For LaYAl2O6 (R32), the volume per atom depends on biaxial strain in the (0001) plane. Which value gives 10.829 Å³, within 0.040 Å³? PBE calculations in Quantum ESPRESSO decide. Each run must use one of the listed settings. These are -2.4, -1.2, 0, +1.2 and +2.4 %.

First try: -1.2 %. This gives 10.642 Å³.

We know that stretching a crystal usually gives it more volume. The current value is too low. This points to 0 % as the next setting. The result is 10.839 Å³.

The result matches 10.829 Å³ within the tolerance. We stop here.